I sought the share of Sr replaced by Ca at which the longitudinal speed of sound of SrO (rock salt) reaches 6.073 km/s within 0.100 km/s, using PET-OMAD-S calculations in UPET. Calculations can be carried out only at the following settings: 0, 25, 50, 75 and 100 %.

My first run used 100 % and gave a value of 7.839 km/s.

Starting from an extreme setting gave a value that was too high. With every remaining setting on one side, 50 % was tried next, and the result was 6.516 km/s.

A straight line through the last two runs reaches the target at about 33 %. The nearest available setting is 25 %, which gave 6.085 km/s.

This is close enough to 6.073 km/s to fall within the tolerance, so no further runs were needed.

All runs described above are collected below in the order in which they were made.

| share replaced (%) | longitudinal speed of sound (km/s) |
|---|---|
| 100 | 7.839 |
| 50 | 6.516 |
| 25 | 6.085 |